### Tuning the volume per atom of BaSrTa2O6 (Amm2) through the pressure

Aim: find the pressure at which BaSrTa2O6 (Amm2) has a volume per atom of 13.059 Å³, within 0.060 Å³, using PET-OMat-S in UPET. The only available settings are 0, 4, 8 and 16 GPa.

First run at 0 GPa: 13.722 Å³. Because pressure lowers the volume per atom, a value that is too high points to 4 GPa as the next setting. It gives 13.356 Å³.

Drawing a straight line through the last two results puts the target near 7.2 GPa. The closest available setting is 8 GPa, which gives 13.045 Å³. The target, 13.059 Å³, is reached within tolerance, so the search ends here after three runs.